Biaxial strain in the (0001) plane and the density of Al2O3 (R-3c): locating a target value

We want the density of Al2O3 (R-3c) to be 4.00 g/cm³, within 0.01 g/cm³. The question is which biaxial strain in the (0001) plane gives this. Calculations with PBEsol in VASP answer it. The runs can be done at -2.25, -1.5, -0.75 and 0 %. No other settings are possible.

Start with 0 %. The calculation returns 3.95 g/cm³.
The value so far is too low. We know that stretching a crystal usually lowers its density. So the next setting is -1.5 %, on the side this points to. It gives 4.04 g/cm³.
A linear estimate from the last two runs gives about -0.83 %. The nearest available setting is -0.75 %. There we get 4.00 g/cm³.
This is within the tolerance, so the search ends.